The aim was to find the strain along [001] under uniaxial stress for which the mean nearest-neighbour distance of CaSiO3 (cubic perovskite) equals 1.9207 Å within 0.0010 Å. All runs used WC in ABINIT. Calculations are available only at the following settings: -4.5, -3, -1.5 and 0 %.

The first run, at 0 %, gives 1.9303 Å. Because stretching a crystal usually moves its atoms apart, a value that is too high indicates on which side the target lies. The next run was therefore made at -3 % and yielded 1.9107 Å. From a linear estimate based on the last two runs, the target should be reached near -1.5 %. The run at -1.5 %, the nearest available setting, gives 1.9204 Å. This agrees with the target of 1.9207 Å within the tolerance, and the search ends after three runs.